For WS2 (P6_3/mmc), the biaxial strain in the (0001) plane is sought at which its band gap comes to 0.761 eV, within 0.008 eV, by means of PBE calculations performed with CP2K 2026.2. Before these calculations were carried out, the crystal structures had been relaxed with a different method, PBE+D3(BJ). Calculations are available only at -2.4, 0, +1.2 and +2.4 %, so the answer can be given only in terms of these settings.

The first run, at 0 %, gives 0.882 eV. With the value too high and only one point available, it is unclear which way the setting should move, so a further run is made at -2.4 %, where the result is 0.925 eV. This moved the value away from the target, and the search therefore turns to the other side, at +1.2 %, which yields 0.873 eV. This is closer to the target but still short of it, and the search therefore continues in the same direction at +2.4 %, which yields 0.762 eV. This falls within the tolerance around the target of 0.761 eV, so the search closes after four runs.